Objective: an effective hole mass of 0.172 mₑ ± 0.040 mₑ among 14 crystals of four elements. Method: optB86b-vdW in VASP 6.6.1, one candidate per run. The crystal structures were relaxed with PBEsol beforehand.

Table of band gaps for all candidates, taken from earlier calculations:

| candidate | band gap (eV) |
|---|---|
| Zr2TiPb3O9 (Pm) | 2.6 |
| LaScAl2O6 (I-42m) | 3.1 |
| BaCaTi2O6 (R3m) | 2.3 |
| BaHfAl2O6 (I-42m) | 3.4 |
| Mg3Cd4Te6Se (Cm) | 1.2 |
| ZrGePb2O6 (Amm2) | 2.5 |
| TaNbAg2O6 (R3) | 1.7 |
| Al4GaInN6 (Cm) | 2.4 |
| CdPbSeS (R3m) | 0.5 |
| HfTiPb2O6 (Amm2) | 2.3 |
| KCaLuH6 (P-6m2) | 2.0 |
| AlGa2In3P6 (P31m) | 1.0 |
| Zn2Cd2Te3Se (C2) | 0.8 |
| Mg2Cd2Te3Se (C2) | 1.4 |

In earlier results for crystals of four elements, band gaps and effective hole masses mostly moved in the same direction: a larger band gap, a larger effective hole mass. This trend guides the selection here. Run 1: AlGa2In3P6, 0.244 mₑ. This is too high, so a crystal with a smaller band gap is next: Zn2Cd2Te3Se, with 0.8 eV. It gives 0.159 mₑ. This is the crystal that was looked for, and the search ends.